Which of 14 crystals of space group C2/m has a mean nearest-neighbour distance of 2.62 Å, within 0.04 Å? The candidates are calculated one by one with MACE-MPA-0+D3(BJ) in MACE 0.3.16.

The known mean atomic masses of the candidates are listed in the table below.

| candidate | mean atomic mass (u) |
|---|---|
| YSc9Ga2N12 | 33.4 |
| Sc3GaIn2N6 | 43.2 |
| Bi2IBr | 156.2 |
| Y2O3 | 45.2 |
| Sc2AlIn2N5 | 41.7 |
| BiSbS3 | 85.4 |
| SnSeS | 76.6 |
| Na3GaO3 | 26.7 |
| HfSn2Se6 | 98.9 |
| LuScO3 | 53.6 |
| Mg3Zn2Be3S8 | 30.4 |
| Sc2AlGa2N5 | 32.6 |
| Li2LaAlO4 | 30.5 |
| BiSbTe2S | 123.6 |

Among crystals of space group C2/m, a higher mean atomic mass has mostly gone with a larger mean nearest-neighbour distance in earlier results, and the search makes use of this. The first candidate is BiSbTe2S, whose mean nearest-neighbour distance comes out as 2.96 Å. This is too high, so a crystal with a lower mean atomic mass is taken next: SnSeS, whose mean atomic mass is 76.6 u. It gives 2.63 Å. Having reached the target after two runs, the search ends with this crystal.